Using the unnamed code and LDA, we sought the thickness of a film with (10-10) faces at which the minimum direct gap of AlAs (wurtzite) comes to 1.585 eV, with a tolerance of 0.010 eV. We can run at 3.5, 6.9, 10.4 and 13.9 Å and at no other setting.

First result: 2.421 eV, at 3.5 Å. Since the first run was already at an end of the range and came out too high, all remaining settings lie on one side. 10.4 Å is next and gives 1.610 eV. Still short of the target after the last step, we go further to 13.9 Å, which yields 1.581 eV. The result is within tolerance, which ends the search after three runs.